Worked solution: matching the band gap of Mn3Se2S (C2/m) by choice of biaxial strain in the (010) plane

Here I determine the biaxial strain in the (010) plane at which Mn3Se2S (C2/m) reaches a band gap of 1.358 eV, within 0.010 eV, by calculation with LAK in VASP 6.6.1. Before these calculations, I relaxed the crystal structures with PBEsol. The settings available to me are 0, +1.5, +3 and +4.5 %, and nothing in between.

The first run, at 0 %, gives 1.578 eV. Starting from the extreme setting gave a value that is too high, so I move inward to +1.5 %. The result is 1.552 eV. The result improved but is not there yet, so I continue in the same direction to +3 %, finding 1.462 eV. A linear estimate from the last two runs puts the target at about +4.7 %. I use the nearest setting, +4.5 %, and obtain 1.355 eV. This satisfies the tolerance, so no further run is needed.